## Control of the biaxial strain in the (0001) plane to set the volume per atom of NbMo2 (CdI2 type)

The target is a volume per atom of 16.149 Å³ ± 0.030 Å³ for NbMo2 (CdI2 type). The biaxial strain in the (0001) plane is varied and each setting is evaluated with PBEsol in VASP. Calculations are available only at the following settings: 0, +1.2, +2.4 and +3.6 %.

The first run, at 0 %, gives 15.954 Å³.

The result so far is too low. Given that stretching a crystal usually gives it more volume, +1.2 % is chosen next and yields 16.137 Å³. This agrees with the target within the tolerance. The search ends after two runs.